Out of 15 crystals of space group R3m, one is sought whose minimum direct gap equals 1.28 eV within 0.09 eV. The minimum direct gap is computed candidate by candidate with vdW-DF-cx in SIESTA 5.4.2. For each candidate the mean atomic mass is known in advance, as listed below.

```
candidate,mean atomic mass (u)
ZnS,49
Al5As4P,47
MgHgS2,72
GaAlAs2,62
In5AsP4,77
YScIn2N4,52
LiAgCl2,46
GaInSe2,86
MgZnO2,30
ScAlIn2N4,45
WSe2,114
ZnHgSeS,94
ZnBe3Te2S2,51
MgCdSe2,74
Bi3SbTe6,151
```

Among crystals of space group R3m, a higher mean atomic mass mostly goes with a smaller value of the minimum direct gap, according to earlier results. The search uses this relation.

The calculation begins with MgHgS2 and yields 0.84 eV. The value falls short of the target, so the search moves to a lower mean atomic mass. The next candidate, YScIn2N4, has 52 u. It yields 1.28 eV. This is the crystal that was looked for. No further candidate needs to be examined.